### Finding the pressure that gave ZnTe (wurtzite) a set band gap

Calculations with LDA in SIESTA were used to find the pressure that brought the band gap of ZnTe (wurtzite) to 1.73 eV, within 0.02 eV. The runs were limited to 0, 1.5, 3 and 4.5 GPa. No other settings were possible.

Started at 0 GPa. Result: 1.56 eV.

The first run had used a setting at one end of the range, and its result was too low. Only settings on one side were left, so 1.5 GPa came next. It gave 1.68 eV.

Still short of the target after a step in the right direction, so the setting was moved on to 3 GPa. Result: 1.79 eV.

The search stopped without success. Runs at the neighbouring settings 1.5 GPa and 3 GPa fell on either side of the target, 1.73 eV, both outside the tolerance. 1.5 GPa was the closer, with 1.68 eV. By linear interpolation the target corresponded to about 2.2 GPa.

The table below records every run, in the order in which it was carried out.

| pressure (GPa) | band gap (eV) |
|---|---|
| 0 | 1.56 |
| 1.5 | 1.68 |
| 3 | 1.79 |